Searching crystals that contain carbon for a target longitudinal speed of sound

The task is to find, among 13 crystals that contain carbon, one with a longitudinal speed of sound of 5.98 km/s within 0.10 km/s. Candidates are calculated one after another using PET-MAD-S 1.6 in UPET. The following table gives the known mean atomic mass for each candidate.

```json
[
  {"candidate": "Zr5C2N3", "structure": "C2/m", "mean atomic mass (u)": 52},
  {"candidate": "V2SiC", "structure": "R-3m", "mean atomic mass (u)": 35},
  {"candidate": "Nb2Mo2CN3", "structure": "P3m1", "mean atomic mass (u)": 54},
  {"candidate": "TaNbC2", "structure": "P4/mmm", "mean atomic mass (u)": 74},
  {"candidate": "Nb2VCN2", "structure": "C2", "mean atomic mass (u)": 46},
  {"candidate": "LaB2C2", "structure": "P4/mbm", "mean atomic mass (u)": 37},
  {"candidate": "Si2SnC", "structure": "P31m", "mean atomic mass (u)": 47},
  {"candidate": "Hf3CN2", "structure": "C2/m", "mean atomic mass (u)": 96},
  {"candidate": "SiSnC2", "structure": "I-42d", "mean atomic mass (u)": 43},
  {"candidate": "TiVW2C2", "structure": "Pm", "mean atomic mass (u)": 82},
  {"candidate": "Si4GeC5", "structure": "R3m", "mean atomic mass (u)": 25},
  {"candidate": "Ti4AlBiC2", "structure": "P-6m2", "mean atomic mass (u)": 56},
  {"candidate": "TaWC", "structure": "P3m1", "mean atomic mass (u)": 126}
]
```

In earlier results for crystals that contain carbon, crystals with a higher mean atomic mass have usually had a lower longitudinal speed of sound. The search makes use of this trend. The first candidate is TaWC, whose longitudinal speed of sound comes out at 5.39 km/s. This is too low, so the next candidate should have a lower mean atomic mass: Hf3CN2, with 96 u. It gives 5.67 km/s. A straight line through the last two results puts the target at a mean atomic mass of about 63 u. Of the remaining candidates, Ti4AlBiC2 comes nearest (56 u), and it gives 6.03 km/s. This crystal meets the requirement, so no further candidates need to be checked.